# Screening of crystals of the Cu3Au type for a given volume per atom

Among 12 crystals of the Cu3Au type, we searched for one with a volume per atom of 12.9 Å³ to within 0.5 Å³. Each candidate was calculated in turn with CHGNet 0.3.0 as implemented in the chgnet package. The mean atomic mass of each candidate is already known and is listed below.

```
candidate  mean atomic mass (u)
VPt3                        159
InPt3                       175
MnNi3                        58
TmMg3                        60
CaTl3                       163
Fe3Si                        49
ScIn3                        97
Cu3Pd                        74
NbIr3                       167
Fe3Sn                        72
FePt3                       160
Fe3Ge                        60
```

In earlier results for crystals of the Cu3Au type, crystals whose mean atomic mass is higher mostly have a larger volume per atom. We rely on this trend when selecting candidates.

The first candidate was NbIr3, with a volume per atom of 15.2 Å³.

The last result exceeded the target. We therefore moved to a lower mean atomic mass and calculated VPt3 (159 u), obtaining 15.0 Å³.

A straight line through the last two results puts the target at a mean atomic mass of about 75 u. Of the remaining candidates, Cu3Pd comes nearest, at 74 u, and it gave 12.8 Å³.

It is therefore the crystal that was looked for. The search required three runs.